Which strain along [1-100] under uniaxial stress brings the volume per atom of Bi2TeSe (P3m1) to 31.050 Å³, give or take 0.020 Å³? Runs with PBE+D3(BJ) in ABINIT settle it. The available runs cover -4.5, -3, -1.5 and 0 % and nothing in between.

We start at 0 % and obtain 31.210 Å³.

So far the result is too high, and stretching a crystal usually gives it more volume. That points the search toward -1.5 %, where the value becomes 31.062 Å³.

With the target reached within the tolerance, no further runs are needed. In total the search took two runs.